We're looking among 8 crystals of two elements for one with a density of states near the Fermi level of 0.62 states/eV per atom, give or take 0.04 states/eV per atom. Each candidate is calculated with r2SCAN+SOC in the unnamed code, one after the other. The structures weren't relaxed again. They had been relaxed with r2SCAN before. The table gives the mean atomic mass for each candidate, which we have already.

| candidate | mean atomic mass (u) |
|---|---|
| PtSi (Pnma) | 111.58 |
| YS (rock salt) | 60.48 |
| Hf3Si2 (P4/mbm) | 118.33 |
| ScAs (rock salt) | 59.94 |
| Pt3Rh (Cu3Au type) | 172.04 |
| Ta6Nb (C2/m) | 168.37 |
| RuB2 (Pmmn) | 40.90 |
| Pt4B (R-3m) | 158.23 |

So for crystals of two elements, the earlier results suggest a rule: when the mean atomic mass is higher, the density of states near the Fermi level is mostly higher too. We use that to pick candidates.

Let's begin with ScAs. Its density of states near the Fermi level is 0.11 states/eV per atom.

The result is below the target, so we pick a crystal with a higher mean atomic mass, namely PtSi at 111.58 u, and get 0.22 states/eV per atom.

Too low. We go to a higher mean atomic mass and take Pt4B, whose mean atomic mass is 158.23 u. That gives 0.60 states/eV per atom.

So this crystal is the match, and the search ends after three runs.